At what biaxial strain in the (0001) plane is the mean nearest-neighbour distance of Ga2In3Sb5 (R3m) 2.7032 Å, to within 0.0020 Å? We find out with PBEsol calculations in VASP 6.6.1. Runs are possible only at -1.5, -0.75, 0, +0.75 and +1.5 %.

We start at 0 % and get 2.7186 Å. With the value too high, the search turns to -1.5 %, because stretching a crystal usually moves its atoms apart. The run gives 2.7030 Å. That is within the tolerance. The search ends after two runs.